Exercise: which of 11 crystals of two elements has a density of 7.2 g/cm³, within 0.4 g/cm³? The density is calculated one candidate at a time with PET-OMat-S in UPET. The table lists the known mean atomic mass of every candidate.

```
candidate          mean atomic mass (u)
Rh3Ru7 (P3m1)                    101.62
Si2Sn (I4/mmm)                    58.29
CoW (Pmma)                       121.39
NiRu (C2/m)                       79.88
AuW3 (Fm-3m)                     187.12
TiGe2 (Cmcm)                      64.38
Si5Ge (P31m)                      35.51
GaN (zinc blende)                 41.87
Mn4Cu (R-3m)                      56.66
V3Ir (Pm-3n)                      86.26
BiO2 (I4_1/amd)                   80.33
```

Among crystals of two elements, a higher mean atomic mass mostly goes with a higher density, according to earlier results. The search uses this rule.

For AuW3, the first candidate, the calculation gives 18.7 g/cm³. The value exceeds the target, so the choice moves to a lower mean atomic mass. BiO2 (80.33 u) gives 7.3 g/cm³. This is the required crystal. The search took two runs.